This search targets a volume per atom of 15.447 Å³, within 0.030 Å³, for ZrIr3 (Cu3Au type). The variable is the biaxial strain in the (001) plane, and PBEsol calculations in the unnamed plane-wave code supply each value. We restrict the runs to -1.5, 0, +1.5 and +3 %, and no intermediate settings are computed.

We begin at −1.5 % and obtain 14.993 Å³. The current result is too low, and stretching a crystal usually gives it more volume. The next run therefore uses +1.5 % and yields 15.438 Å³. This value, 15.438 Å³ at +1.5 %, meets the target, and the search stops.